My goal was to find, among 15 crystals that contain iridium, one whose mean nearest-neighbour distance comes to 2.3388 Å within 0.0300 Å. I ran PET-OMAD-S calculations in UPET for one candidate at a time.

Here are the candidates with their mean atomic mass, which I had beforehand:

\begin{tabular}{lr}
\hline
candidate & mean atomic mass (u) \\
\hline
Ti2Ir (I4/mcm) & 96 \\
IrSbTe (P2\_13) & 147 \\
PtIrSiGe (Pmn2\_1) & 122 \\
Ir2B3 (C2/m) & 83 \\
MgIrAs2 (R3m) & 92 \\
AuIrGe2 (Pmn2\_1) & 134 \\
LaIrSi3 (I4mm) & 83 \\
IrS2 (Pa-3) & 85 \\
Al2Ir (antifluorite) & 82 \\
NbIr (Pmma) & 143 \\
CuIr (P4/mmm) & 128 \\
RhIr (P4/mmm) & 148 \\
LiIr (WC type) & 100 \\
IrWO4 (Cmmm) & 73 \\
BaScIr6Si4 (P6/mmm) & 121 \\
\hline
\end{tabular}

Earlier results for crystals that contain iridium show that those with a higher mean atomic mass mostly have a larger mean nearest-neighbour distance, so I used that to guide my choice. I started with PtIrSiGe, whose mean nearest-neighbour distance came out at 2.4375 Å. That was too high. I tried LiIr next, with a mean atomic mass of 100 u, which is lower, and found 2.6381 Å. The result for LiIr moved away from the target, against the rule of thumb, so the mean atomic mass clearly isn't all that counts. I carried on with the search. With the result above the target, we continue with IrWO4, whose mean atomic mass is lower at 73 u. It gives 1.9733 Å. A linear estimate from the two latest results gives a mean atomic mass near 88 u. I picked IrS2, whose mean atomic mass of 85 u is closest, and found 2.3406 Å. So this one fits, and I did not need to look further.